Finding the biaxial strain in the (001) plane that gives Ge3SnPb2 (I-4m2) the wanted mean nearest-neighbour distance

We look for the biaxial strain in the (001) plane that gives Ge3SnPb2 (I-4m2) a mean nearest-neighbour distance of 2.718 Å, within 0.001 Å, using PET-MAD-S 1.6 calculations in UPET. For this exercise, the available settings are limited to -0.75, 0, +0.75 and +1.5 %.

Starting at 0 %, the result is 2.716 Å.

So far the result is too low, and it is known that stretching a crystal usually moves its atoms apart. The search therefore continues with +0.75 % and obtains 2.722 Å. Since 2.718 Å lies between the results for the adjacent settings 0 % and +0.75 %, and neither is within the tolerance, no available setting fits. The best we can report is 0 %, giving 2.716 Å. Linear interpolation between the two suggests about +0.25 %.